The task is to find, among 12 films that contain tellurium, a crystal with an electron affinity of 3.965 eV, within 0.030 eV. Candidates are calculated one after another with PBE+D3(BJ) in GPAW. The calculations use structures that had previously been relaxed with PBEsol.

The band gap of each candidate is known from earlier calculations and is listed in the following table.

```
candidate         crystal structure                    film  band gap (eV)
MgZn2Te3(11-20)                P3m1                   8.7 Å          2.066
LiSbTe2(11-20)                 R-3m                   8.5 Å          0.674
In2Te5(100)                    I4/m                  12.0 Å          0.932
MgTe(11-20)                wurtzite                  11.4 Å          2.708
MgZnTe2(11-20)                 P3m1                   8.8 Å          2.301
ZnTe(10-10)                       –  7 Å, Te at the surface          1.831
MgZnHgTe3(11-20)               P3m1                   9.0 Å          1.526
Al2TeC(11-20)                   R3m                  12.7 Å          0.433
Sb4Te5Se(010)                    Cm                   4.2 Å          1.261
BiSb3Te5Se(010)                  Cm                   8.5 Å          0.776
NaSbTe2(11-20)                 R-3m                  10.9 Å          0.553
CdTe(10-10)                wurtzite                   7.9 Å          1.437
```

In earlier results for films that contain tellurium, the band gap and the electron affinity mostly move in opposite directions: a larger band gap goes with a smaller electron affinity. This is used to select the next candidate. The first candidate is Al2TeC(11-20), and its electron affinity comes out as 4.020 eV. The value is above the target, which points to a larger band gap. Accordingly, NaSbTe2(11-20) (band gap 0.553 eV) is calculated and gives 3.954 eV. With this value the target of 3.965 eV is met within the tolerance, and this crystal is taken as the one sought.